Target: an effective hole mass of 0.154 mₑ, within 0.007 mₑ. Candidates: 13 crystals that contain phosphorus. Method: mTASK in VASP, one candidate per run. The geometries used here were relaxed with r2SCAN in an earlier step.

The band gap of every candidate is known from earlier calculations:

| candidate | structure | band gap (eV) |
|---|---|---|
| Al2GaAsP2 | I-4m2 | 2.7 |
| CdSnP2 | P-4m2 | 1.0 |
| Al3B2As2P3 | R3m | 1.4 |
| Al3SbAsP | P3m1 | 1.5 |
| Al6SbAs4P | P3m1 | 1.8 |
| CaMg2PN | P4/mmm | 1.7 |
| AlGa2As2P | P3m1 | 2.2 |
| In3Sb2P | Imm2 | 0.5 |
| AlGa2Sb2P | P3m1 | 1.4 |
| In6SbAsP4 | C222 | 1.1 |
| Al2InAsP2 | I-4m2 | 2.8 |
| Al2BAsP2 | I-4m2 | 1.7 |
| B3SbAsP | P3m1 | 0.8 |

Among crystals that contain phosphorus, earlier results link a larger band gap to a larger effective hole mass in most cases. The search uses this. The search starts with In3Sb2P, which gives 0.080 mₑ. This is too low, so the next candidate has a larger band gap: In6SbAsP4, at 1.1 eV. It gives 0.161 mₑ. This crystal fits the target, and no further candidates are needed.